### Matching a target estimated Vickers hardness within a set of crystals that contain silicon

Suppose we need a crystal with an estimated Vickers hardness of 7.85 GPa, within 0.80 GPa, and we have 12 crystals that contain silicon to choose from. The estimated Vickers hardness is calculated with r2SCAN in the unnamed code, one candidate at a time. The mean nearest-neighbour distance of each candidate is already known from earlier calculations, and the table below lists it.

| candidate | mean nearest-neighbour distance (Å) |
|---|---|
| Si2GeSn (P31m) | 2.434 |
| Si4GeSn3 (P-43m) | 2.506 |
| Si3Ge5 (P-43m) | 2.410 |
| SiSn (P-6m2) | 2.487 |
| SiGe7 (P3m1) | 2.429 |
| Si2Ge3C (I-4m2) | 2.238 |
| Si4SnC5 (I-4m2) | 1.923 |
| SiGe4 (R-3m) | 2.421 |
| SiSn5 (P-3m1) | 2.721 |
| Si7GeC8 (P3m1) | 1.891 |
| Si7Sn (P-43m) | 2.400 |
| SiSn (P2_1) | 2.544 |

Earlier results for crystals that contain silicon show that those with a larger mean nearest-neighbour distance mostly have a lower estimated Vickers hardness, and we can use this to guide our choice.

Our first choice is SiSn (P2_1). Its estimated Vickers hardness turns out to be 6.28 GPa. Since the result is too low, the next candidate should have a smaller mean nearest-neighbour distance. SiSn (P-6m2), at 2.487 Å, gives 6.25 GPa. The result for SiSn (P-6m2) has moved away from the target, against our rule of thumb, which shows that the mean nearest-neighbour distance is not all that matters. We continue the search from here. To bring the value up toward the target, we pick a crystal with a smaller mean nearest-neighbour distance, namely Si2GeSn with 2.434 Å. It yields 7.65 GPa. This crystal therefore meets the target of 7.85 GPa within the tolerance, and the search stops after three runs.